At which pressure does the change in volume per atom of CoRuSi4 (R-3m) come to -0.95 %, within 0.10 %? We determine this with MACE-MPA-0 in MACE. Only the settings 1.5, 3, 4.5 and 6 GPa are open to calculation.

At 4.5 GPa, the first run yields -2.53 %.

Since the result is too low and one run does not fix the direction, a second run follows at 1.5 GPa. It gives -0.89 %.

This value, -0.89 % at 1.5 GPa, falls within the tolerance, so two runs suffice to reach -0.95 %.